The question for GaN (zinc blende) is which strain along [001] under uniaxial stress gives a volume per atom of 11.967 Å³ within 0.004 Å³. Runs with PBE in CP2K 2026.2 settle it. Runs are possible only at 0, +0.75, +1.5 and +2.25 %, so the answer is limited to these settings.

At 0 %, the first result is 11.908 Å³. The value so far is too low. Since stretching a crystal usually gives it more volume, the next run moves to +0.75 %. It gives 11.937 Å³. Drawing a straight line through the last two points gives about +1.53 %. The nearest setting we can use, +1.5 %, yields 11.966 Å³. With this, the target is met and the search is complete.